The aim here is to find the share of Si replaced by Sn at which the shear modulus of Si (I4/mmm) reaches 24.1 GPa, within 2.0 GPa. The calculations use PBEsol in CP2K. The settings available for the runs were 0, 25, 50, 75 and 100 %, and no others.

We start at 50 %, which gives 28.0 GPa. This is too high, but a single point does not show the direction, so we make a second run at 25 %. The result is 36.1 GPa.

Wrong direction, so we switch to 100 % on the other side and get 13.0 GPa. Drawing a straight line through the last two results, we expect the target at about 64 %. The nearest setting we can use is 75 %. It gives 19.9 GPa. The results for 50 % and 75 %, two neighbouring settings, bracket the target of 24.1 GPa, but each lies outside the tolerance. The nearest is the one for 50 %, which gives 28.0 GPa. A straight line between the two results crosses the target at about 62 %.

The table below lists all the runs described above, in the order in which they were made.

```
share replaced (%)  shear modulus (GPa)
50                                 28.0
25                                 36.1
100                                13.0
75                                 19.9
```